The aim here is to find at which share of F replaced by O the maximum atomic spin moment of NaCoF4 (Cmmm) comes to 2.72 μB, within 0.01 μB. I answer this with PBEsol calculations in Quantum ESPRESSO. Calculations can be carried out only at the following settings: 0, 6.25, 12.5 and 25 %.

The first run, at 0 %, gave 2.92 μB.

Starting from an extreme setting gave a value that was too high. With every remaining setting on one side, 12.5 % was tried next, and the result was 2.72 μB.

The result agrees with the target within the tolerance, and the search was complete after two runs.